We look for the biaxial strain in the (0001) plane at which B5PN4 (R3m) has a density of 3.547 g/cm³, within 0.020 g/cm³, and run PET-MAD-S 1.6 calculations in UPET to find it. For this question, the data set offers runs at -4.5, -3, -1.5 and 0 % and nowhere else.

Starting at 0 %, the calculation gives 3.421 g/cm³. The current value is too low, and stretching a crystal usually lowers its density. The search therefore continues with -3 %, where it finds 3.599 g/cm³. From a linear estimate through the last two points, the target lies near -2.1 %. We take -1.5 %, the nearest setting, and get 3.511 g/cm³. No setting meets the target. The results at -3 % and -1.5 %, two neighbouring settings, bracket 3.547 g/cm³, but neither lies within the tolerance. The closest is -1.5 %, with 3.511 g/cm³, and a straight line between the two results reaches the target at about -2.1 %.